## Selecting crystals that contain silicon by their minimum direct gap: a worked example

Goal: among 13 crystals that contain silicon, find one whose minimum direct gap is 1.44 eV within 0.20 eV. Method: AM05 calculations in Quantum ESPRESSO, one candidate after another. All structures had first been relaxed with PBEsol. The properties were then calculated with another method. We already know the mean atomic mass of each candidate. These values are listed here.

| candidate | structure | mean atomic mass (u) |
|---|---|---|
| Si2Sn | I-4m2 | 58.29 |
| MgSiSb2 | I-42d | 73.98 |
| Si3Ge | R3m | 39.22 |
| TiSiO4 | P2_1 | 23.32 |
| Si3Ge3N8 | Pm | 29.59 |
| Si9Ge | R3m | 32.54 |
| ZrHfTiSiS8 | I-4 | 50.18 |
| Zn2SiO4 | Pbam | 31.83 |
| TiSi2O6 | C2 | 22.23 |
| CdSiH2O4 | Pm | 25.81 |
| SiGe | zinc blende | 50.36 |
| ZrSi2GeO8 | I-4 | 29.00 |
| Si3N4 | P6_3/m | 20.04 |

The choice is guided by earlier results for crystals that contain silicon. In these, the crystals with a higher mean atomic mass mostly have a smaller minimum direct gap.

Starting with Zn2SiO4, we obtain 2.31 eV. This is too high, so the next candidate should have a higher mean atomic mass. We take Si3Ge, whose mean atomic mass is 39.22 u. It gives 1.10 eV. Linear estimate: a mean atomic mass of about 37.14 u. Nearest candidate left: Si9Ge, with 32.54 u. Result: 1.36 eV. This crystal meets the target of 1.44 eV within the tolerance. The search ends here, after three runs.